There are 12 candidates, all films with (110) faces. The goal is an ionisation energy of 6.981 eV, with a tolerance of 0.100 eV. Calculations use HSE06 in the unnamed code, one crystal at a time. Earlier calculations give the mean nearest-neighbour distance of each candidate:

\begin{tabular}{lrrr}
\hline
candidate & crystal structure & film & mean nearest-neighbour distance (Å) \\
\hline
Cs4TlCl5(110) & I4 & 15.1 Å & 3.30 \\
ZnCN2(110) & I-42d & 12.4 Å & 1.40 \\
HfO2(110) & P2\_1/c & 7.2 Å & 2.01 \\
LaTaO4(110) & Cmc2\_1 & 7.6 Å & 1.98 \\
ZrO2(110) & P2\_1/c & 3.6 Å & 1.98 \\
CdSn4Se5(110) & I4/m & 13.2 Å & 2.72 \\
MgHgTe2(110) & I-42d & 9.1 Å & 2.76 \\
Ti3Pb2O8(110) & C2/m & 16.0 Å & 1.95 \\
MoO2(110) & fluorite & 8.7 Å & 2.05 \\
GaAlSb2(110) & I-42d & 4.3 Å & 2.61 \\
HgZnTe2(110) & I-42d & 6.7 Å & 2.65 \\
TiO2(110) & Pbcn & 10.5 Å & 1.84 \\
\hline
\end{tabular}

For films with (110) faces, mean nearest-neighbour distance and ionisation energy tend to move in opposite directions. Earlier results show a larger mean nearest-neighbour distance mostly paired with a lower ionisation energy. This steers the choice. First up: MoO2(110), with a calculated ionisation energy of 4.875 eV. The value lies below the target. A candidate with a smaller mean nearest-neighbour distance is needed. ZnCN2(110), at 1.40 Å, gives 6.918 eV. ZnCN2(110) gives 6.918 eV. This meets the target, after two runs.